### Share of Nb replaced by Ta needed for a given lattice parameter a of NbP (I4_1md)

The question is at which share of Nb replaced by Ta the lattice parameter a of NbP (I4_1md) reaches 3.3237 Å, within 0.0007 Å. Calculations with PBEsol in CP2K 2026.2 answer it. Runs are available only at 0, 25, 50, 75 and 100 %.

The first run, at 75 %, gives 3.3167 Å.

The value falls short of the target. With only one run the direction is unclear. At 100 %, the second run gives 3.3136 Å.

The last two runs, joined by a straight line, point to about 19 %. The next run is at 25 %, the nearest setting. It gives 3.3238 Å.

The search finished after three runs. The last result is within the tolerance.